## Finding the biaxial strain in the (100) plane that gives GaInS3 (C2/m) a chosen mean nearest-neighbour distance

For GaInS3 (C2/m), we look for the biaxial strain in the (100) plane that brings the mean nearest-neighbour distance to 2.3523 Å, allowing a tolerance of 0.0010 Å. Each run is a PET-OMat-S calculation in UPET. Keep in mind that runs are possible at -2, -1, 0, +1 and +2 % and at no other settings.

At 0 %, the first calculation yields 2.3622 Å.

We know that stretching a crystal usually moves its atoms apart. With the current value too high, this points to −1 % as the next setting, and the run there gives 2.3579 Å.

Fitting a straight line to the last two points, we expect the target at roughly −2.3 %. The closest available choice, −2 %, yields 2.3519 Å.

The result is within the tolerance of the target value, so no further runs are needed. In total the search took three runs.